We wish to know the strain along [110] under uniaxial stress at which the transverse strain of AlInP2 (P-4m2) comes to -0.178 %, give or take 0.030 %. Calculations with PBE, carried out in GPAW 26.7.0, will settle the question. Runs are available at -1, -0.5, +0.5 and +1 % only, so the answer must be sought among these settings.

At -1 % the calculation gives 0.345 %.

Our value is too high at this stage. Since a crystal that is stretched in one direction usually shrinks across it, the next setting to try is -0.5 %, and it gives 0.172 %.

A linear estimate from the last two runs puts the target at roughly +0.51 %. The nearest setting we can use is +0.5 %, and there the result is -0.169 %.

This lies within the tolerance, so we are finished after three runs.